Finding a crystal with a chosen lattice parameter a among crystals with the zinc-blende structure

Calculations with HSE06 in VASP are made for one candidate after another, to find which of 16 crystals with the zinc-blende structure has a lattice parameter a of 5.730 Å within 0.060 Å.

The following table lists the mean atomic mass of each candidate, which is already known.

```
candidate  mean atomic mass (u)
CuI                       95.22
HgS                      116.33
HgSe                     139.78
ZnS                       48.72
InAs                      94.87
PtSe                     137.03
CdSe                      95.69
ZnSe                      72.18
HgTe                     164.09
BeSe                      43.99
CuCl                      49.50
BN                        12.41
AgCl                      71.66
CdS                       72.23
WC                        97.93
AuW                      190.41
```

Within crystals with the zinc-blende structure, earlier data show that crystals with a higher mean atomic mass mostly also have a larger lattice parameter a. This is used to direct the search.

Starting with CuI, the result is 6.097 Å. This is too high, so a crystal with a lower mean atomic mass is taken next: ZnSe, whose mean atomic mass is 72.18 u. It gives 5.702 Å. This lies within the tolerance of the target, and the crystal is the one looked for. The search ends after two runs.